### Which of the crystals that contain niobium had the wanted density of states near the Fermi level

To find which of 11 crystals that contain niobium reached a density of states near the Fermi level of 0.23 states/eV per atom, within 0.04 states/eV per atom, candidates were calculated singly with LDA in GPAW 26.7.0. Earlier calculations had already given the mean nearest-neighbour distance of each candidate, as listed below.

| candidate | structure | mean nearest-neighbour distance (Å) |
|---|---|---|
| Nb3AlRhMo3 | Pmm2 | 2.55 |
| TaNbC2 | P-3m1 | 2.24 |
| TaNbRu2 | Heusler | 2.70 |
| Nb4Al3 | P6/mmm | 2.59 |
| TaNb5 | P2/m | 2.79 |
| TaNbCo5Ru | Pmm2 | 2.52 |
| Nb3Ge | Pm-3n | 2.60 |
| NbRhIr2 | P4/mmm | 2.72 |
| NbSbS4 | P-6m2 | 2.54 |
| TaNbN2 | P3m1 | 1.95 |
| NbCoIrRu | Pmmm | 2.64 |

Earlier results for crystals that contain niobium showed that those with a larger mean nearest-neighbour distance mostly had a higher density of states near the Fermi level, and this guided the choice.

The search began with Nb3Ge, which gave 1.32 states/eV per atom. Too high, and the search moved to a smaller mean nearest-neighbour distance, choosing TaNbN2 (1.95 Å), which gave 0.25 states/eV per atom. That was close enough to 0.23 states/eV per atom, so this crystal was the one the search had been looking for. It took two runs.